In this example we ask which of 13 crystals that contain gallium has a band gap of 1.52 eV, within 0.06 eV. The band gap is calculated for one candidate at a time, using PBEsol in GPAW. All structures had been relaxed beforehand, using PBE. The following table lists the known mean atomic mass of each crystal.

\begin{tabular}{lrr}
\hline
candidate & structure & mean atomic mass (u) \\
\hline
ScGa5Co & P4/mmm & 65 \\
ZnGa4HgS8 & C2 & 57 \\
Sc2AlGaO6 & Cm & 28 \\
Ga2InN3 & Imm2 & 49 \\
Al2Ga4SbAs2P3 & Cm & 58 \\
GaAlP2 & R3m & 40 \\
Y2AlGaN4 & P3m1 & 41 \\
Mn2GaCoN & P4/mmm & 51 \\
Al2Ga2SbAs2P & Amm2 & 62 \\
Ga3Sb2As & Imm2 & 88 \\
GaIn2AsN2 & P3m1 & 67 \\
Al3GaAu2 & Pmmm & 91 \\
YGa2N3 & P3m1 & 45 \\
\hline
\end{tabular}

Within crystals that contain gallium, earlier results show that the band gap is mostly smaller when the mean atomic mass is higher. This observation guides the choice that follows. We begin with Sc2AlGaO6. Its band gap comes out as 2.72 eV. Since the value is too high, the next candidate should have a higher mean atomic mass. We take Mn2GaCoN (51 u) and find 0.00 eV. If we draw a straight line through the last two results, we expect the target near a mean atomic mass of 38 u. The closest remaining crystal is GaAlP2 (40 u), which yields 1.50 eV. This crystal meets the target within the tolerance, which concludes the search.